Among 13 crystals of space group R32, one is sought whose formation energy lies within 0.1000 eV/atom of -1.6843 eV/atom. Candidates are calculated one after the other, using PBEsol in VASP 6.6.1. For each candidate, the mean nearest-neighbour distance is known from earlier calculations. The values follow.

\begin{tabular}{lr}
\hline
candidate & mean nearest-neighbour distance (Å) \\
\hline
Ni6Bi5Sb & 2.606 \\
ZrAl2PbO6 & 1.971 \\
LaAl2InO6 & 1.971 \\
ZrPbBi2O6 & 2.146 \\
ScGa3O6 & 1.949 \\
NaLiNb2O6 & 2.017 \\
PtRh5B6 & 2.081 \\
NaLiTa2O6 & 2.021 \\
Mo3AsP2 & 2.458 \\
W3P2N & 2.333 \\
VMnO3 & 1.960 \\
Zr3Nb2Al & 2.996 \\
SrTi2B2O7 & 1.585 \\
\hline
\end{tabular}

The choice is guided by earlier results for crystals of space group R32. In these, a larger mean nearest-neighbour distance mostly comes with a higher formation energy.

1. ScGa3O6 is calculated first. It gives -2.3504 eV/atom.
2. This is too low. A crystal with a larger mean nearest-neighbour distance is next: ZrPbBi2O6, with 2.146 Å. It gives -1.6199 eV/atom.

This crystal is the match. The search took two runs.